**Matching a required density within a set of crystals of space group P-6m2 that contain sulfur**

Here is a search problem. Which of these 12 crystals of space group P-6m2 that contain sulfur has a density of 2.442 g/cm³ to within 0.100 g/cm³? We answer it with VASP at the PBE level, one candidate after another. Each candidate's mean atomic mass is known in advance and listed here.

| candidate | mean atomic mass (u) |
|---|---|
| Pt2SeS | 125.30 |
| Sc2BeP2S | 32.16 |
| La4P2S3 | 79.31 |
| Nb3GeS4O | 55.07 |
| Mg3Se2S | 43.82 |
| Ca3Se2S | 51.71 |
| Lu2Se2S | 107.99 |
| BaSrV2S6 | 51.92 |
| Fe3GeS4O | 42.71 |
| ZrMoCS | 57.81 |
| Al4SbPS3 | 39.65 |
| Fe3Se2S | 59.59 |

For crystals of space group P-6m2 that contain sulfur, earlier results show the mean atomic mass and the density mostly rising together, so a higher mean atomic mass suggests a higher density. That guides our choice. Our first calculation is for ZrMoCS, and it gives a density of 6.775 g/cm³. Too high a result points to a lower mean atomic mass, and Al4SbPS3, at 39.65 u, is calculated next, yielding 3.120 g/cm³. A straight line through the last two results puts the target at a mean atomic mass of about 36.28 u. Of the remaining candidates, Sc2BeP2S comes nearest (32.16 u), and it gives 2.494 g/cm³. So this crystal is the one we were looking for.